Which of the 15 crystals that contain germanium reaches a maximum zone-centre phonon frequency without LO shift of 865 cm⁻¹, within 30 cm⁻¹, follows from calculations with PBEsol in GPAW, run for one candidate at a time. Earlier calculations give the volume per atom of each candidate, as the following table lists.

| candidate | structure | volume per atom (Å³) |
|---|---|---|
| CoIrGe2 | P2_1 | 13.4 |
| Ru2SiGe | P2_1 | 13.5 |
| Ti3Ta3SiGe2 | P-62m | 15.8 |
| SrScGeH | P-6m2 | 20.2 |
| SiGe | Pmma | 21.4 |
| ZrHfSiGe | P4/mmm | 19.2 |
| Si2GeSnO8 | P2/m | 9.3 |
| SiGe5 | P3m1 | 22.4 |
| Si7Ge | P-43m | 20.4 |
| GeC | P3m1 | 12.0 |
| SrGe2 | CdI2 type | 24.8 |
| Mg4GeSn | P4/mmm | 23.5 |
| Si2GeSn | Pmm2 | 23.9 |
| In4GeBi2Te | I-42m | 34.8 |
| CsGeI2Br | P4/mmm | 37.8 |

Among crystals that contain germanium, a larger volume per atom mostly goes with a lower maximum zone-centre phonon frequency without LO shift, according to earlier results. The search uses this to choose candidates.

Si7Ge comes first and gives 498 cm⁻¹.

Too low. A candidate with a smaller volume per atom follows, namely Si2GeSnO8 at 9.3 Å³, and yields 898 cm⁻¹.

A straight line through the last two results puts the target at a volume per atom of about 10.2 Å³. Among the remaining candidates, GeC comes nearest (12.0 Å³) and gives 783 cm⁻¹.

After three runs, the search stops with no crystal found. The results and the guiding rule give the wanted crystal a volume per atom between 9.3 Å³ and 12.0 Å³, yet none of the untried candidates lies there. Si2GeSnO8 comes closest, with 898 cm⁻¹.